The question is which of 12 crystals of space group P2/m has a Young's modulus of 331.6 GPa, within 4.0 GPa. I calculated candidates one at a time using PET-OMat-S in UPET.

For each candidate, the mean nearest-neighbour distance from earlier calculations is as follows.

| candidate | mean nearest-neighbour distance (Å) |
|---|---|
| Fe2CoPt | 2.6132 |
| GeBiSbTe4 | 2.9524 |
| Cd3Ni4Ge3 | 2.4709 |
| CuAuPd | 2.6341 |
| Al3CoNi2 | 2.4762 |
| Zr7HfN8 | 2.2811 |
| Co2NiPtSi8 | 2.3280 |
| V4GeSn3 | 2.5859 |
| CoPtRu2Si8 | 2.3855 |
| CoNi2RuSi8 | 2.3433 |
| Al3CuAg | 2.5478 |
| Al2InNi | 2.6375 |

I chose the next candidate using a trend from earlier results for crystals of space group P2/m: where the mean nearest-neighbour distance is larger, the Young's modulus is mostly lower.

The search starts at Co2NiPtSi8, whose Young's modulus is 120.7 GPa. Too low. I moved to Zr7HfN8, whose mean nearest-neighbour distance is smaller at 2.2811 Å, and got 328.9 GPa. This is the crystal I was looking for, so the search ends here.